For La2Zr2O7 (Fd-3m), the strain along [001] under uniaxial stress was sought at which the mean nearest-neighbour distance equals 2.1507 Å, within 0.0005 Å. The answer was obtained from PET-OMAD-S calculations in UPET. Runs can only be carried out at the following settings: -2.4, -1.6, -0.8 and 0 %.

The search was started at 0 %, where 2.1580 Å was obtained.

Because the result so far was too high and stretching a crystal usually moves its atoms apart, -0.8 % was chosen next. It gave 2.1541 Å.

A straight line through the last two results gives about -1.50 % for the target. The nearest available setting is -1.6 %, which gave 2.1508 Å.

The tolerance is met by this value, so the search was concluded.